Target: a lattice parameter a of 5.3659 Å for WMoO6 (P4/mmm), with a tolerance of 0.0050 Å. We vary the pressure and calculate each case with PET-OMat-S in UPET 0.3.1. Any run has to use one of 0, 3, 6 and 9 GPa. Settings in between are not available.

We start at 0 GPa and get 5.4253 Å. So far the result is too high. The physics helps here: pressure usually shortens the lattice parameters. Following that, we run 6 GPa and obtain 5.3756 Å.

That step went the right way but not far enough, so we go on to 9 GPa. It gives 5.3530 Å. Between 6 GPa and 9 GPa, which are neighbours, the result passes through 5.3659 Å. Still, neither run is within the tolerance. We report 6 GPa as the closest, at 5.3756 Å. A straight line between the two points gives about 7.3 GPa for the target.